This search looks for the biaxial strain in the (001) plane that brings the volume per atom of TiNbN2 (P4/mmm) to 9.71 Å³, within 0.02 Å³, using PET-OMAD-S in UPET 0.3.1. Calculations are available at -2.4, -1.6, -0.8 and 0 % and at no other settings.

First run at -0.8 % gives 9.84 Å³.

Next run: -1.6 %, chosen because the value is too high and stretching a crystal usually gives it more volume. It gives 9.70 Å³.

Target reached within the tolerance after two runs, so no further runs are needed.

Exactly 9.71 Å³ would need about -1.543 %, interpolated between the runs.